Suppose we want the minimum direct gap of Si2GeN4 (Pm) to be 5.030 eV, within 0.004 eV. At which strain along [100] under uniaxial stress does this happen? We find out through calculations with HSE06@PBE, run in GPAW. The structures used here were not relaxed with the same method but had been relaxed beforehand with PBE. Only 0, +0.5, +1 and +1.5 % are available as settings for the runs, and any answer must be chosen from among them.

We begin with a first run at 0 %, which gives 5.084 eV.
Since the first run sat at the edge of the available settings and its value was too high, all remaining candidates lie on one side. Of these, +0.5 % comes next, and it gives 5.060 eV.
A linear estimate from the last two runs points to roughly +1.12 %. The nearest setting we can use is +1 %, which gives 5.030 eV.
We have found the setting we were looking for: +1 % gives 5.030 eV, which meets the target of 5.030 eV after three runs.